# Screening crystals that contain indium for a target estimated Vickers hardness

Out of 11 crystals that contain indium, I wanted one whose estimated Vickers hardness came to 5.79 GPa within 0.10 GPa. I ran MACE-MPA-0 calculations in MACE, one candidate after another.

Values of formation energy for all candidates were available from earlier calculations, as follows:

<table>
<tr><th>candidate</th><th>structure</th><th>formation energy (eV/atom)</th></tr>
<tr><td>Al3GaIn2P6</td><td>P31m</td><td>−0.44</td></tr>
<tr><td>Al2In6Sb5As3</td><td>C2</td><td>−0.18</td></tr>
<tr><td>InBAsP</td><td>Pmn2_1</td><td>0.06</td></tr>
<tr><td>Ga3In2N5</td><td>R3m</td><td>−0.22</td></tr>
<tr><td>GaInSb2</td><td>R3m</td><td>−0.13</td></tr>
<tr><td>AlGaInP3</td><td>P3m1</td><td>−0.40</td></tr>
<tr><td>GaIn3P4</td><td>Pmm2</td><td>−0.27</td></tr>
<tr><td>In6SbAs5</td><td>P3m1</td><td>−0.21</td></tr>
<tr><td>GaIn5As6</td><td>Cm</td><td>−0.26</td></tr>
<tr><td>Al2InBAs4</td><td>Cm</td><td>−0.11</td></tr>
<tr><td>GaIn4Sb5</td><td>I-4m2</td><td>−0.12</td></tr>
</table>

I relied on a trend seen in earlier results for crystals that contain indium: a higher formation energy mostly came with a lower estimated Vickers hardness. The search began with In6SbAs5, for which I got 2.86 GPa. The result was below the target, so the next candidate needed a lower formation energy. I chose AlGaInP3 (−0.40 eV/atom), which gave 5.75 GPa. That matched the target of 5.79 GPa within the tolerance, which made this crystal the answer.